### Finding the strain along [111] under uniaxial stress that gives CaF2 (fluorite) a chosen volume per atom

The task is to find the strain along [111] under uniaxial stress at which the volume per atom of CaF2 (fluorite) reaches 13.431 Å³, within 0.005 Å³. Calculations with r2SCAN in the unnamed code answer it. The search is limited to -1, -0.5, 0, +0.5 and +1 %. Runs cannot be made at any other setting.

At 0 %, the first calculation gives 13.410 Å³. So far the result is too low. Since stretching a crystal usually gives it more volume, the search moves to +1 %. That run gives 13.457 Å³. The last two runs suggest, on a straight line, a setting of about +0.45 %. The nearest available one is +0.5 %. At +0.5 %, the value is 13.433 Å³. This is within the tolerance. The search ends.